This section determines the pressure that brings the lattice parameter c of Zr2HfNbO8 (P-4m2) to 10.1631 Å within 0.0200 Å. The calculations use PBEsol in GPAW. The setting must come from the list 0, 4, 8 and 12 GPa, as these are the only values at which a run is possible.

At 0 GPa, the starting point, the calculation yields 10.2039 Å.

The value so far is too high. Since pressure usually shortens the lattice parameters, the next run moves to 8 GPa, which gives 10.0292 Å.

The results at 0 GPa and 8 GPa bracket the target. We therefore calculate at 4 GPa, between them, and find 10.1101 Å.

The search ends without a setting inside the tolerance. The results for 0 GPa and 4 GPa, which are adjacent, bracket the target 10.1631 Å. Of these, 0 GPa comes closest and gives 10.2039 Å. Interpolating linearly between them yields about 1.7 GPa for the target.